The question is which biaxial strain in the (010) plane brings the mean nearest-neighbour distance of WO3 (Cmcm) to 1.825 Å, within 0.001 Å. Each run uses vdW-DF-cx in SIESTA. The search is limited to runs at 0, +0.8, +1.6 and +2.4 %.

Starting at 0 % gives 1.823 Å. It is known that stretching a crystal usually moves its atoms apart. With the current value too low, the next setting is +1.6 %, giving 1.835 Å. The target lies between the results at 0 % and +1.6 %, so +0.8 % is next. It gives 1.829 Å. The target of 1.825 Å lies between the results for 0 % and +0.8 %, the two neighbouring settings, and is matched by neither within tolerance, so no setting is found. 0 % is closest, with 1.823 Å. A linear estimate between them gives about +0.27 %.